Which of 12 crystals that contain zinc had a band gap of 3.230 eV, to within 0.100 eV, was determined by calculating one candidate at a time with vdW-DF-C09 in SIESTA. The geometries used here came from an earlier relaxation with r2SCAN. The mean atomic mass was already known for every candidate, as listed below.

\begin{tabular}{lr}
\hline
candidate & mean atomic mass (u) \\
\hline
Mg3Zn2CdO6 (Pm) & 34.3 \\
MgZnO2 (Pmmn) & 30.4 \\
Zn4Si3GeN8 (P-4) & 33.2 \\
MgZnCdO3 (Cmc2\_1) & 41.7 \\
MgZn3Si2Ge2O12 (P1) & 30.7 \\
ZnGaCuIr (I-4m2) & 97.7 \\
V2ZnO6 (C2/m) & 29.3 \\
MgZn3S4 (Pm) & 43.6 \\
Zn5Au (P-62m) & 87.3 \\
K6ZnCdH10 (I-42m) & 23.5 \\
MgZn7O8 (Cm) & 38.1 \\
MgZnSe2 (P3m1) & 61.9 \\
\hline
\end{tabular}

For crystals that contain zinc, earlier results showed that the band gap was mostly smaller where the mean atomic mass was higher. The search made use of this.

Calculation began with ZnGaCuIr, whose band gap came out at 0.000 eV.

The value lay below the target. Mg3Zn2CdO6, with a lower mean atomic mass of 34.3 u, was calculated next and gave 1.235 eV.

Since the value was below the target, the search moved to a lower mean atomic mass with K6ZnCdH10, at 23.5 u, which gave 3.575 eV.

The linear estimate from the last two results pointed to a mean atomic mass of about 25.1 u, and V2ZnO6, whose mean atomic mass was 29.3 u, came closest of the remaining crystals. It gave 2.246 eV.

The search ended without a match. From the results so far and the rule that guided the search, the wanted crystal was expected to have a mean atomic mass between 23.5 u and 29.3 u, but none of the untried candidates fell in that range. The closest result was that of K6ZnCdH10, at 3.575 eV.